Which of 10 crystals of four elements has a band gap of 4.651 eV, to within 0.200 eV? To answer this, the band gap is calculated for one candidate at a time, with LDA in FLEUR. The calculations use structures that had previously been relaxed with PBEsol. As a guide, the table below shows the mean atomic mass of each candidate, known beforehand.

```
candidate,structure,mean atomic mass (u)
In4SbAsN2,Pmm2,85.5
HfGeSnC,R3m,95.5
ZrMoCN,P3m1,53.3
Ba2ZrSnO6,Fm-3m,58.1
Mg2SiGeO6,R3,24.5
YAlInN3,P3m1,45.5
InAg5AuSn,I2_12_12_1,121.2
ScNbPb2O6,P4/mmm,64.8
NiAg10PdSn4,Fmm2,107.4
YAl4GaN6,Cm,29.2
```

Among crystals of four elements, a higher mean atomic mass has mostly gone together with a smaller band gap in earlier results, and this is used to choose among the candidates.

First, YAlInN3 is calculated, giving 1.491 eV. Since the value falls short of the target, the next candidate should have a lower mean atomic mass. This is Mg2SiGeO6, at 24.5 u, which yields 4.551 eV. This crystal is therefore the one we were looking for, and no further candidates need checking.